## Determination of the biaxial strain in the (111) plane required for a target volume per atom in CdSe (zinc blende)

Calculations at the PBEsol level with VASP were used to find the biaxial strain in the (111) plane for which the volume per atom of CdSe (zinc blende) equals 28.565 Å³ to within 0.050 Å³. Only the settings -1.5, -0.75, 0, +0.75 and +1.5 % could be sampled in the calculations.

A value of 28.234 Å³ resulted from the initial run at 0 %.

The value obtained so far was too low. Since stretching a crystal usually gives it more volume, the search moved to +0.75 %, which gave 28.465 Å³.

The result moved toward the target without reaching it. A run at +1.5 %, further in the same direction, gave 28.695 Å³.

No setting was found that meets the tolerance. The results for +0.75 % and +1.5 %, two neighbouring settings, lie on either side of 28.565 Å³. With 28.465 Å³, +0.75 % comes closest. Interpolating linearly between the two results gives an estimate of about +1.08 %.